### Screening crystals of three elements by their refractive index

The target is a refractive index of 2.473, with a tolerance of 0.020. There are 11 crystals of three elements to choose from. We calculate them one at a time, with r2SCAN in the unnamed plane-wave code. All structures had been relaxed in advance. That relaxation used PBE, a different method. Here is a table of the band gap for all candidates. The values come from earlier calculations.

| candidate | band gap (eV) |
|---|---|
| Hf3Si3N8 (Imm2) | 1.68 |
| AlB5N6 (P31m) | 5.73 |
| MgRh2O4 (spinel) | 1.54 |
| AlGa5N6 (P3m1) | 2.39 |
| LiAgF2 (I-42d) | 1.78 |
| Ga2CdTe4 (I-4) | 1.48 |
| Hf5GeN8 (Pm) | 1.59 |
| Si5GeN8 (Pm) | 4.45 |
| YAlN2 (C2/m) | 2.34 |
| ScGa5N6 (P3m1) | 2.27 |
| Al2BN3 (Cmc2_1) | 5.26 |

Here is a useful pattern from earlier results. Among crystals of three elements, the refractive index is mostly lower when the band gap is larger. This guides the search. The search starts at ScGa5N6. There the refractive index is 2.404. The result is below what we want. We turn to LiAgF2, which has a smaller band gap of 1.78 eV. Its calculation gives 1.608. The result for LiAgF2 moved away from the target. This goes against the rule of thumb. So the band gap is not all that counts. We continue the search. The next candidate is Ga2CdTe4, selected for its smaller band gap of 1.48 eV, since the previous value was too low. Its result is 2.951. By a straight line through the last two points, the target lies near 1.59 eV in band gap. Hf5GeN8 (1.59 eV) is nearest and gives 2.460. This crystal fits. The search is over.